At which strain along [100] under uniaxial stress does the volume per atom of Hf2VPtSi4 (Pm) come to 15.799 Å³, within 0.010 Å³? We find out with PET-MAD-S 1.6 in UPET. We restrict the search to the settings we can compute, which are -1, 0, +1 and +2 %.

We begin with +2 %. This gives 15.907 Å³. Here stretching a crystal usually gives it more volume. Our result is too high, so 0 % is the sensible next step. It yields 15.742 Å³. A straight line through the last two runs reaches the target at about +0.7 %. The nearest available setting is +1 %. It gives 15.796 Å³. This is close enough. We end the search here.